Which biaxial strain in the (0001) plane gives WMoS4 (P-6m2) a band gap of 1.451 eV within 0.020 eV? Runs with GLLB-SC in GPAW answer this. The structures used had been relaxed with rev-vdW-DF2. The available settings are limited to -0.8, 0, +0.8 and +1.6 %.

At +1.6 %: 0.968 eV. 0 % is tried next, as the first run, made at the outermost setting, came out too low and left settings on one side only. Result: 1.395 eV. Moving further the same way, to -0.8 %, gives 1.447 eV. That matches 1.451 eV within tolerance, and the search stops here, after three runs.